The target is a formation energy of −2.497 eV/atom with a tolerance of 0.080 eV/atom, among 11 crystals that contain mercury. Calculations use SevenNet-0+D3(BJ) in SevenNet 0.13.0, one candidate at a time. Each candidate's mean nearest-neighbour distance is already available from earlier calculations, as shown here.

```
candidate,structure,mean nearest-neighbour distance (Å)
HgBr,I4/mmm,2.582
Hg2ICl,I4mm,2.585
CdHg4Te5,I-4m2,2.835
CdHg5SeS5,Pm,2.565
CdHgTeS,P3m1,2.617
ZrTa2HgO8,Cm,1.997
ZnCdHgTe3,P3m1,2.735
MgCdHgO3,Cm,2.079
MgHg3S4,Pm,2.502
Mg4ZnHgO6,P-3m1,2.133
CdHg4Se5,I-4m2,2.672
```

Among crystals that contain mercury, a larger mean nearest-neighbour distance has mostly gone with a higher formation energy in earlier results, and the search uses this.

The first calculation, for ZnCdHgTe3, gives a formation energy of −0.277 eV/atom. This is too high, so the next candidate has a smaller mean nearest-neighbour distance: ZrTa2HgO8, at 1.997 Å. It gives −2.513 eV/atom. With this result, the crystal fits the target of −2.497 eV/atom, and no further candidates are needed. The search took two runs.